The question here is at which strain along [010] under uniaxial stress the band gap of Na2Bi2SeS3 (Imm2) reaches 0.69 eV, within 0.01 eV. We answer it with PBE calculations in CP2K 2026.2. The available settings are limited to -3.6, -2.4, -1.2 and 0 %.

Starting at 0 %, the result is 0.73 eV. The value from the first run, made at one end of the range of settings, is too high. The remaining candidates all lie on one side of it. Taking -2.4 % next, we get 0.60 eV. A linear estimate from the last two runs points to about -0.7 %. The nearest setting we can use is -1.2 %, and it gives 0.69 eV. The result falls within the tolerance, so the search is finished after three runs.